The question here is at which strain along [010] under uniaxial stress the density of AlGaAsP (Pm) reaches 3.956 g/cm³, within 0.005 g/cm³. I answer it with calculations using PET-MAD-S 1.6 in UPET. The calculations can be set up at -4.5, -3, -1.5 and 0 %, and at no other settings.

First run: at 0 %, the value is 3.892 g/cm³. The value so far is too low. Since stretching a crystal usually lowers its density, the next run moves to -3 %, which gives 3.957 g/cm³.

This lies within the tolerance of the target, so the search ends here. Between the runs, an interpolation puts the exact value of 3.956 g/cm³ at about -2.95 %.